## Search over pressure for a target volume per atom of Ba2ZrTiO6 (Pmm2)

The volume per atom of Ba2ZrTiO6 (Pmm2) was to be brought to 13.34 Å³, within 0.04 Å³, by choice of the pressure. The runs used PBEsol in VASP. Runs were possible only at the following settings: 0, 3, 6 and 9 GPa.

At 0 GPa, the first run gave 13.85 Å³. With the value so far too high, the search moved to the side indicated by the physics, because pressure lowers the volume per atom. The run at 3 GPa gave 13.58 Å³. A linear estimate from the last two runs put the target at about 5.7 GPa. The run was made at 6 GPa, the nearest available, and gave 13.35 Å³. This was within the tolerance, and the search ended after three runs.